Question: which of 11 crystals of two elements reaches a maximum zone-centre phonon frequency without LO shift of 231 cm⁻¹, within 10 cm⁻¹? I compute candidates one by one using PET-OMAD-S in UPET 0.3.1. Below, I list the known mean atomic mass of every candidate.

| candidate | mean atomic mass (u) |
|---|---|
| ScAl2 (cubic Laves) | 33.0 |
| HfPd (Cmcm) | 142.5 |
| Ta5Mo (Cmmm) | 166.8 |
| Ca2Pb (antifluorite) | 95.8 |
| LaHg3 (Cu3Au type) | 185.2 |
| SiC (P-6m2) | 20.0 |
| TlCl (rock salt) | 119.9 |
| PbBr2 (Pnma) | 122.3 |
| Cu6Ag (C2/m) | 69.9 |
| LiPt2 (cubic Laves) | 132.4 |
| Ge5As3 (Pm-3m) | 73.5 |

Within crystals of two elements, earlier results link a higher mean atomic mass to a lower maximum zone-centre phonon frequency without LO shift in most cases. I let this steer the search.

1. Starting with ScAl2, I obtain 467 cm⁻¹.
2. Too high. I pick Ge5As3, with a higher mean atomic mass of 73.5 u, and get 163 cm⁻¹.
3. From a straight line through the two latest results, the target lies near a mean atomic mass of 64.4 u. Cu6Ag, with 69.9 u, is closest and gives 231 cm⁻¹.

This crystal fits the requirement. Search complete.